We seek the biaxial strain in the (10-10) plane at which RbSbF6 (R-3) has a minimum direct gap of 8.242 eV, within 0.004 eV. The answer comes from PBE0@PBE calculations in GPAW. The crystal structures had been relaxed with PBEsol before these calculations. The calculations can be done at -2.4, -1.2, 0, +1.2 and +2.4 % only.

We start at 0 %. The result is 8.275 eV.

The value is too high. A single run gives no direction, so we try −2.4 %. The result is 8.332 eV.

Drawing a straight line through the last two results gives about +1.4 %. The run at +1.2 %, the nearest setting, yields 8.256 eV.

The last two runs suggest, on a straight line, about +1.9 %. So the next run is at +2.4 %, the nearest setting. It gives 8.242 eV.

This matches the target within the tolerance, so the search ends after four runs.